This search determines the biaxial strain in the (0001) plane that brings the mean nearest-neighbour distance of Ga5As4P (R3m) to 2.441 Å (tolerance 0.001 Å). Each run is a PBE calculation in VASP 6.6.1. Runs are available only at -1, 0, +1 and +2 %.

We begin at 0 % and obtain 2.454 Å.

The result so far is too high. Since stretching a crystal usually moves its atoms apart, the next run uses −1 %, which gives 2.441 Å.

The value falls inside the tolerance, and the search ends here.